## The hunt for a set longitudinal speed of sound among crystals that contain gallium

Calculations with MACE-MPA-0 in MACE 0.3.16 are made one candidate at a time, to find which of 9 crystals that contain gallium has a longitudinal speed of sound of 3.228 km/s, within 0.200 km/s.

Previous calculations supply the volume per atom for all of the candidates, collected here.

```
candidate     structure  volume per atom (Å³)
NdGaGe            P-6m2                  22.2
GaIn3SbAs2P          Pm                  28.7
Ga4Sb2AsP            Cm                  25.7
GaIn3BiAs3         Amm2                  30.9
Sc3Ga2InN6           Cm                  11.1
GaPt3        Cu3Au type                  15.3
AlGaBi2              Cm                  33.0
GaAlN2             R-3m                   9.1
Al2GaInS6            Cm                  20.7
```

For crystals that contain gallium, earlier calculations suggest that the longitudinal speed of sound is mostly lower when the volume per atom is larger. The choice of candidates follows that trend.

To begin, Ga4Sb2AsP is calculated. Its longitudinal speed of sound is 4.353 km/s.

Above the target, then. Next in line is GaIn3BiAs3, chosen for its larger volume per atom of 30.9 Å³, and it gives 3.276 km/s.

That matches the target of 3.228 km/s, so this crystal is the one sought.